The target is a density of 3.33 g/cm³, within 0.30 g/cm³. The candidates are 11 crystals that contain nitrogen. Each is calculated in turn with HSE06 in the unnamed code. For every candidate, the mean atomic mass is already known. It is listed below.

```
candidate  structure  mean atomic mass (u)
Hf4C3N         Pm-3m                  95.5
GaN         wurtzite                  41.9
TaMo3CN3        P3m1                  65.4
TiCrN2        P4/mmm                  32.0
Ti3CrN4        Pm-3m                  31.5
TiCr3N4        Pm-3m                  32.5
TaN        NiAs type                  97.5
Nb5MoN6        P-31m                  53.7
Ta5NbN6        P-62m                  90.1
Zr2N            Pnnm                  65.5
AlN         wurtzite                  20.5
```

The choice rests on earlier results for crystals that contain nitrogen. There, a higher mean atomic mass mostly comes with a higher density.

The search begins with TaMo3CN3. It gives 8.94 g/cm³.

This is too high. So a crystal with a lower mean atomic mass comes next. That is AlN, with a mean atomic mass of 20.5 u. It gives 3.28 g/cm³.

This crystal is the one we were looking for. The search ends.